### Searching crystals of space group Imm2 that contain carbon for a given shear modulus

The runs below search 10 crystals of space group Imm2 that contain carbon for one whose shear modulus is 44.8 GPa, allowing 5.0 GPa either way. Each run covers one candidate and uses MACE-MPA-0 in MACE 0.3.16.

The following table collects the formation energy of the candidates, as found in earlier calculations.

| candidate | formation energy (eV/atom) |
|---|---|
| Hf2Nb3C2N3 | -1.11 |
| Ti3Nb2C2N3 | -1.20 |
| TiTaNbC3 | -0.74 |
| VSi4C5 | -0.11 |
| Si9C | 0.14 |
| Si7Ge3C4 | 0.19 |
| Hf2GeC | -0.17 |
| Si5Ge4C | 0.18 |
| ZrHf4C2N3 | -1.53 |
| NbSi4C5 | -0.08 |

Among crystals of space group Imm2 that contain carbon, earlier results suggest that the shear modulus mostly falls as the formation energy rises. The search uses this to choose the next candidate.

For the first candidate, TiTaNbC3, the calculation gives 209.0 GPa. To bring the result down, the search picks a crystal with a higher formation energy: Si7Ge3C4 (0.19 eV/atom). It gives 49.2 GPa. This crystal meets the target of 44.8 GPa, which ends the search.